Calculations with PET-OMAD-S in UPET 0.3.1 are made, one candidate after another, to find which of 11 crystals that contain silicon reaches a maximum zone-centre phonon frequency without LO shift of 695.91 cm⁻¹ within 10.00 cm⁻¹.

Previous calculations have established the mean nearest-neighbour distance of all candidates. The values are collected in the table that follows.

| candidate | structure | mean nearest-neighbour distance (Å) |
|---|---|---|
| LuNbSi2 | Pmc2_1 | 2.55 |
| ScVSi2 | Pmn2_1 | 2.47 |
| Ta3NbSi4 | Pmm2 | 2.64 |
| Ti3WSi4 | Pmm2 | 2.61 |
| Si4GeC | P3m1 | 2.16 |
| Ti2TaNbSi8 | Amm2 | 2.50 |
| TiTa5Si3C3 | Cm | 2.24 |
| HfWSiC | Pmmm | 2.39 |
| Pt6Si2Pb | P-62m | 2.50 |
| TaSi3Ge3C | P3m1 | 2.22 |
| ZrPt3Si3Ge | Pm | 2.48 |

Within crystals that contain silicon, earlier calculations show that a lower maximum zone-centre phonon frequency without LO shift mostly accompanies a larger mean nearest-neighbour distance. Candidates are chosen with this in mind. The search begins with Ti3WSi4. Its maximum zone-centre phonon frequency without LO shift is calculated to be 444.20 cm⁻¹. This is too low, so a crystal with a smaller mean nearest-neighbour distance is taken next: TiTa5Si3C3, whose mean nearest-neighbour distance is 2.24 Å. It gives 748.36 cm⁻¹. A larger mean nearest-neighbour distance is called for, as the last value was too high. For HfWSiC, with a mean nearest-neighbour distance of 2.39 Å, the calculation gives 483.21 cm⁻¹. The search is concluded with a negative result. According to the results so far and the rule applied, the mean nearest-neighbour distance of the sought crystal ought to lie in the interval from 2.24 Å to 2.39 Å. Every untried candidate lies outside it. The closest value recorded is 748.36 cm⁻¹, for TiTa5Si3C3.